The aim is to find the strain along [111] under uniaxial stress at which InAg3 (Cu3Au type) has a mean nearest-neighbour distance of 2.9161 Å (tolerance 0.0010 Å). Calculations were run with PBEsol in VASP. The available settings are limited to 0, +1.2, +2.4 and +3.6 %.

The search begins at 0 %, which yields 2.9259 Å. The first run used a setting at one end of the available range, and its value was too high. Only settings on one side therefore remain, and the next is +2.4 %, which gives 2.9072 Å. Drawing a straight line through the last two results puts the target near +1.3 %. At +1.2 %, the nearest setting available, the value is 2.9162 Å. The result falls within the tolerance, which completes the search.